## Control of mean nearest-neighbour distance in CoRh (C2/m) by thickness of a film with (100) faces

The aim is to find the thickness of a film with (100) faces at which CoRh (C2/m) has a mean nearest-neighbour distance of 2.517 Å, within 0.002 Å. The mean nearest-neighbour distance is calculated with MACE-MPA-0 in MACE. The available settings are limited to 4.2, 8.3, 12.5 and 16.6 Å.

The first run, at 16.6 Å, gives 2.546 Å. The value from the first run, at the end of the range, is too high. The search therefore continues on the one remaining side with 12.5 Å, which yields 2.539 Å. Moving further in the same direction, to 4.2 Å, gives 2.508 Å. With the target bracketed by the runs at 4.2 Å and 12.5 Å, the next setting is 8.3 Å, which gives 2.518 Å. The result lies within the tolerance, so the search stops here.